Which of 11 crystals of space group R3 has a bulk modulus of 25 GPa, to within 5 GPa? The bulk modulus is obtained candidate by candidate from PET-OMAD-S calculations in UPET. The table below lists the volume per atom of each candidate, taken from earlier calculations.

```
candidate    volume per atom (Å³)
Mg2SiGeSe6                  21.64
Li2HfMoO6                   10.53
Ru3MoGe4                    14.33
Zn2GePbO6                   10.98
ScAlGaInSe6                 22.62
Sn3TeSe3S2                  25.93
Pt4As7N                     16.93
Co3PtSi4                    11.44
Mg2ZrTiS6                   19.65
Ru4Si3Pb                    14.41
Pd4SeS7                     17.11
```

Earlier results for crystals of space group R3 show that those with a larger volume per atom mostly have a lower bulk modulus. This trend guides the choice of candidates.

1. The search begins with Pd4SeS7, whose bulk modulus comes out as 102 GPa.
2. Since the result is too high, ScAlGaInSe6 is chosen next for its larger volume per atom (22.62 Å³). Its calculation yields 70 GPa.
3. As the result exceeds the target, the next candidate has a larger volume per atom. This is Sn3TeSe3S2, at 25.93 Å³, which gives 25 GPa.

With its result inside the tolerance, this crystal is the one sought, and no further candidates are examined.